The goal is to find the strain along a shortest lattice vector under uniaxial stress at which the work function of WTeSe (single layer) comes to 4.554 eV, give or take 0.010 eV. The tool for this is PBE, run in Quantum ESPRESSO. The calculations could be run only at 0, +1.5, +3 and +6 %.

We start at +1.5 %. The result is 4.604 eV. Too high, then. One point alone does not reveal the direction, so the next run is at +6 %. It returns 4.821 eV.

The last two runs define a straight line. It hits the target at roughly +0.5 %. At 0 %, the nearest setting, the value is 4.548 eV. It lies within the tolerance of the target. No further run is needed.